Question: what biaxial strain in the (001) plane gives ZrHfNbN3 (I4mm) a density of 9.956 g/cm³, within 0.020 g/cm³? The runs below use PBEsol as implemented in VASP 6.6.1. Available settings: -0.8, 0, +0.8 and +1.6 %. Calculations at other settings are not possible.

Run one, at -0.8 %: 10.099 g/cm³. Result so far: too high. It is known that stretching a crystal usually lowers its density, which points to +0.8 %. That run gives 9.843 g/cm³. Drawing a straight line through the last two results puts the target near +0.09 %. At 0 %, the nearest setting, I obtain 9.970 g/cm³. It matches the target of 9.956 g/cm³ within the tolerance. Search complete.